### Selecting from crystals that contain fluorine by minimum direct gap

Sought is the one among 11 crystals that contain fluorine whose minimum direct gap equals 7.784 eV within 0.100 eV. Each candidate is calculated in turn with r2SCAN using GPAW 26.7.0. Geometries come from an earlier relaxation with PBE. For each candidate, the table gives the known mean atomic mass.

| candidate | structure | mean atomic mass (u) |
|---|---|---|
| Cs4TlF5 | C2/m | 83.10 |
| CaLiInF6 | P-31c | 30.65 |
| BiF3 | Pnma | 66.49 |
| CdSnF6 | R-3 | 43.14 |
| Li2HfF6 | P-31m | 34.04 |
| Cs4RbF5 | C2/m | 71.21 |
| NaLi2F3 | I4/mmm | 15.64 |
| NaH6SO6F | R3 | 11.74 |
| LiF | rock salt | 12.97 |
| LiScF4 | R-3m | 21.31 |
| MgF2 | fluorite | 20.77 |

Earlier results for crystals that contain fluorine show that those with a higher mean atomic mass mostly have a smaller minimum direct gap. This guides the choice of candidates.

The search begins with NaLi2F3, which gives 8.206 eV. This is too high, so a crystal with a higher mean atomic mass comes next: LiScF4, whose mean atomic mass is 21.31 u. It gives 6.577 eV. Linear estimate from the last two results: a mean atomic mass of about 17.11 u. Nearest among those left is MgF2 with 20.77 u. Its result is 7.744 eV. With this crystal found, the search is complete after three runs.